**WSe2 (P6_3/mmc): setting the mean nearest-neighbour distance through the choice of pressure**

To find the pressure at which WSe2 (P6_3/mmc) has a mean nearest-neighbour distance of 2.498 Å (within 0.001 Å), I ran a series of GFN1-xTB calculations in tblite 0.8.0. Runs are possible at 0, 1.5, 3 and 6 GPa and at no other settings.

At 0 GPa, the calculation gives 2.520 Å. At this point the result is too high. It is known that pressure usually brings the atoms closer together, so the search moves to 1.5 GPa. This gives 2.514 Å.

A straight line through the last two runs reaches the target at about 5.5 GPa. The nearest available setting is 6 GPa, which gave 2.498 Å. The result is within the tolerance, which ends the search after three runs.

The full set of runs, in the order in which they were carried out, is given below.

| pressure (GPa) | mean nearest-neighbour distance (Å) |
|---|---|
| 0 | 2.520 |
| 1.5 | 2.514 |
| 6 | 2.498 |